The task is to identify which of 13 films that contain sulfur has a surface energy within 0.030 J/m² of 0.987 J/m², calculating the surface energy with PET-MAD-S 1.6 in UPET 0.3.1 for one candidate at a time.

For each candidate, the mean nearest-neighbour distance is known from earlier calculations:

| candidate | crystal structure | film | mean nearest-neighbour distance (Å) |
|---|---|---|---|
| ReTeS(001) | F-43m | 5.1 Å | 2.43 |
| SnS2(001) | Fd-3m | 5.3 Å | 2.47 |
| GaCu2BS4(100) | I-4 | 12.7 Å | 2.04 |
| Zn3Se2S(11-20) | P3m1 | 8.0 Å | 2.34 |
| Pb4TeSe2S(110) | P4mm | 15.4 Å | 2.89 |
| CdZnS2(11-20) | P3m1 | 8.0 Å | 2.34 |
| AgPbAsS3(001) | P2_1/c | 3.6 Å | 2.41 |
| Zn4CdSeS4(11-20) | R3m | 7.8 Å | 2.31 |
| BaCu2S2(100) | I4/mmm | 5.8 Å | 2.41 |
| Hg5Te2Se2S(11-20) | R3m | 6.8 Å | 2.63 |
| Zn2SeS(11-20) | R3m | 7.9 Å | 2.31 |
| RhWS2O2(010) | Cmmm | 8.0 Å | 2.11 |
| ZnGa2S4(101) | I-42m | 18.6 Å | 2.26 |

The search draws on a trend seen earlier for films that contain sulfur: a larger mean nearest-neighbour distance mostly comes with a lower surface energy.

We start with Zn2SeS(11-20): 0.459 J/m².

Since the value is below the target, the next candidate has a smaller mean nearest-neighbour distance: GaCu2BS4(100) at 2.04 Å, giving 1.079 J/m².

Linear estimate from the last two results: a mean nearest-neighbour distance of about 2.08 Å. Nearest remaining candidate: RhWS2O2(010) (2.11 Å). Result: 0.984 J/m².

This value matches the target of 0.987 J/m² within the tolerance, so the search ends with this crystal.